# Which of the crystals of the WC type has the minimum optical phonon frequency we want?

Among 13 crystals of the WC type, the aim is one with a minimum optical phonon frequency of 142.7 cm⁻¹, give or take 10.0 cm⁻¹. The minimum optical phonon frequency is calculated with r2SCAN in the unnamed plane-wave code for one candidate after another. Previous calculations supply the mean nearest-neighbour distance for all of the candidates, collected here.

```
candidate  mean nearest-neighbour distance (Å)
AuRu                                    2.7745
MgRu                                    2.7312
InHg                                    3.1516
CdPd                                    2.7985
NbN                                     2.2305
AlN                                     2.0686
MgZn                                    2.8459
CuPt                                    2.6539
ZrSe                                    2.7494
NbP                                     2.5442
AgPt                                    2.7853
AgSb                                    3.0174
MoSb                                    2.7282
```

A useful pattern holds for crystals of the WC type in earlier results: a larger mean nearest-neighbour distance mostly comes with a lower minimum optical phonon frequency.

The search starts with MoSb, which gives 236.4 cm⁻¹.

Since the value is above the target, MgZn follows, its mean nearest-neighbour distance of 2.8459 Å being larger. It returns 140.5 cm⁻¹.

That meets the target: MgZn gives 140.5 cm⁻¹, after two runs in all.